Search among crystals that contain indium for a given Young's modulus

The question is which of 12 crystals that contain indium has a Young's modulus of 115.0 GPa, within 4.0 GPa. The Young's modulus is calculated with MACE-MPA-0 in MACE, one candidate after the other.

The following table gives the known volume per atom of the candidates. All values are from earlier calculations.

```
candidate,volume per atom (Å³)
ZrIn2N3 (Immm),13.2
Cs2InAuI6 (P4/mmm),43.9
InBAsP (Pmn2_1),19.6
GaInSbAs (R3m),30.2
AlGa2In3Sb6 (P31m),32.9
InTe (Pnnm),33.9
Na5InSe2S2 (P2_1),25.8
Zr4Hf3In (Pmm2),22.8
Ga6In2SbAsP6 (Cm),23.7
AlGa2InO6 (R3),10.4
In3NiAg (P3m1),20.6
InNi2As (Pmn2_1),15.5
```

Earlier results for crystals that contain indium show that those with a larger volume per atom mostly have a lower Young's modulus. This guides the choice.

First candidate: Na5InSe2S2. Result: 24.6 GPa.

Below the target, so we move to a smaller volume per atom. AlGa2InO6 has 10.4 Å³ and gives 217.8 GPa.

Linear estimate: a volume per atom of about 18.6 Å³. Nearest remaining candidate: InBAsP (19.6 Å³). Result: 73.6 GPa.

By a straight line through the last two points, the target lies at a volume per atom near 17.0 Å³. We pick InNi2As, with 15.5 Å³. It gives 105.4 GPa.

A linear estimate from the last two results gives a volume per atom of about 14.3 Å³. The closest remaining candidate is ZrIn2N3, at 13.2 Å³. The result is 116.5 GPa.

This crystal is the match. The search took five runs.